We searched for the share of B replaced by Ga that gave BN (P-6m2) a lattice parameter a of 3.196 Å, within 0.040 Å. The calculations used r2SCAN+rVV10 in VASP. The available settings were 0, 16.7, 50, 83.3 and 100 %. No others could be used.

At 50 %, the first run gave 2.848 Å.

The value lay below the target. One run could not tell us which way to move. At 0 %, we got 2.502 Å.

The last step went the wrong way. We crossed to the other side, to 83.3 %. It gave 3.091 Å.

Fitting a straight line to the last two points gave about 98 %. At 100 %, the nearest available setting, the value was 3.204 Å.

The result was close enough to the target of 3.196 Å. The search ended after four runs.

For reference, every run is listed below in the order it was made.

| share replaced (%) | a (Å) |
|---|---|
| 50 | 2.848 |
| 0 | 2.502 |
| 83.3 | 3.091 |
| 100 | 3.204 |